We look for the biaxial strain in the (001) plane at which the volume per atom of HfTi3O8 (Immm) reaches 11.285 Å³, within 0.020 Å³, and answer this with AM05 calculations in SIESTA. At present the workflow accepts just the settings 0, +0.75, +1.5 and +2.25 %.

We begin with a run at 0 %, which gives 10.871 Å³.

The last run leaves the value too low. It is known that stretching a crystal usually gives it more volume. Accordingly, the next run takes +0.75 %, giving 11.009 Å³.

A linear estimate from the last two runs puts the target near +2.25 %. We run the nearest available setting, +2.25 %, and get 11.284 Å³.

This lies within the tolerance, and the search closes after three runs.